The search looks among 11 crystals that contain chlorine for one with a transverse speed of sound of 2.13 km/s, within 0.04 km/s. Candidates are calculated one by one with PBEsol in VASP 6.6.1. Below, each candidate is listed with its known mean atomic mass.

| candidate | structure | mean atomic mass (u) |
|---|---|---|
| Cu4I3Cl | P-43m | 83.8 |
| CsZnCl3 | cubic perovskite | 60.9 |
| Sr4H4Br3Cl | I4mm | 52.5 |
| Ba2SrCl6 | P-62m | 63.9 |
| BaSrAsCl | P4/mmm | 83.8 |
| K2PtCl4 | P4/mmm | 59.3 |
| Ag5I2Cl3 | Immm | 90.0 |
| Cs2YAgCl6 | P4/mmm | 67.5 |
| SrCl2 | fluorite | 52.8 |
| Ag2ICl | P3m1 | 94.5 |
| CsPbBr2Cl | P4/mmm | 107.1 |

The choice among crystals that contain chlorine is guided by earlier results. Within crystals that contain chlorine, a higher mean atomic mass mostly comes with a lower transverse speed of sound.

1. For Ag5I2Cl3, the first candidate, the transverse speed of sound comes out as 1.23 km/s.
2. Since the value is below the target, SrCl2 is chosen for its lower mean atomic mass of 52.8 u. Its result is 2.17 km/s.

This crystal satisfies the target, and no further candidates are needed.